The target is a mean nearest-neighbour distance of 2.39 Å, within 0.03 Å, among 13 crystals of two elements. We evaluate the candidates singly with PET-OMat-S in UPET 0.3.1. The table lists the mean atomic mass of each candidate, which is already known.

```
candidate  structure  mean atomic mass (u)
WSn2          P6_222                 140.4
Sb3As           R-3m                 110.1
Si3As4          P31c                  54.8
Si7Sn           P3m1                  39.4
Ti2Ge          P-62m                  56.1
Cu2Pt           Immm                 107.4
MnAl4          Im-3m                  32.6
Cr2O3           R-3c                  30.4
BaH2            Pnma                  46.4
HfSi        P6_3/mmc                 103.3
NiAg2           Immm                  91.5
SrBr2           Pnma                  82.5
MoC          WC type                  54.0
```

Earlier results for crystals of two elements show that those with a higher mean atomic mass mostly have a larger mean nearest-neighbour distance. This guides the choice of candidates. Our first calculation, on Ti2Ge, returns 2.62 Å. Since the value lies above the target, we choose a lower mean atomic mass and calculate Cr2O3 (30.4 u), which gives 2.01 Å. A linear estimate from the last two results suggests a mean atomic mass of about 46.4 u. Among those left, BaH2 is closest with 46.4 u. Its result is 2.68 Å. A linear estimate from the last two results suggests a mean atomic mass of about 39.5 u. Among those left, Si7Sn is nearest, at 39.4 u. Its result is 2.40 Å. This crystal is the one the search looks for, so it ends here.